Searching among crystals that contain indium for a crystal with a chosen elastic constant C44

Among 14 crystals that contain indium, one with an elastic constant C44 of 57 GPa within 3 GPa is sought. The calculations use PBEsol in the unnamed plane-wave code, one candidate at a time. Listed here is volume per atom for the candidates, as found in earlier calculations.

```
candidate   structure  volume per atom (Å³)
GaInSb2          R-3m                  25.3
InNiAu2         I-4m2                  16.1
In2AuPd2         P3m1                  18.9
In4Sb3As        P-43m                  33.0
Ti4AlInC2       P-6m2                  14.1
Ba2InSbO6      P4/mmm                  14.3
InNi2Cu        P4/mmm                  12.8
Al3InBAs5         R3m                  22.0
YGaIn2O6        P-6m2                  13.1
InNi6Sn         P-6m2                  12.4
In2Rh          I4/mcm                  19.5
GaInAg2Te4        I-4                  31.4
AlGa2InSb4       P3m1                  30.2
In6Sb3As2P       P3m1                  30.8
```

Guiding the choice is a rule from earlier results for crystals that contain indium: as volume per atom rises, elastic constant C44 mostly falls.

The search begins with In6Sb3As2P, which gives 20 GPa.

Too low. Next is Al3InBAs5, whose volume per atom of 22.0 Å³ is smaller, with a result of 33 GPa.

Since the result is too low, InNiAu2 is chosen next for its smaller volume per atom of 16.1 Å³, and it gives 37 GPa.

The value lies below the target. A candidate with a smaller volume per atom is needed. InNi6Sn, at 12.4 Å³, gives 61 GPa.

Next, YGaIn2O6 is chosen, since its volume per atom of 13.1 Å³ lies nearest to the 13.0 Å³ given by a straight line through the last two results. It gives 56 GPa.

The search is complete after five runs, since this crystal meets the target.